Goal: a mean nearest-neighbour distance of 2.734 Å (tolerance 0.002 Å) for VTe (Cmcm), by adjusting the strain along [100] under uniaxial stress. Method: PBEsol in Quantum ESPRESSO. Only the settings -1.2, 0, +1.2 and +2.4 % are open to me for calculations.

At 0 %, the first result was 2.750 Å. The value is above the target. To find the direction, I tried +2.4 %, which gave 2.728 Å.

From a straight line through the last two runs I expected the target near +1.7 %. The run at +1.2 %, the nearest setting, gave 2.738 Å. I found no setting that gives 2.734 Å within the tolerance. The settings +1.2 % and +2.4 % are adjacent, and their results lie on either side of the target without reaching it. Of the two, +1.2 % comes closest with 2.738 Å. Interpolating linearly, the target would be reached at about +1.7 %.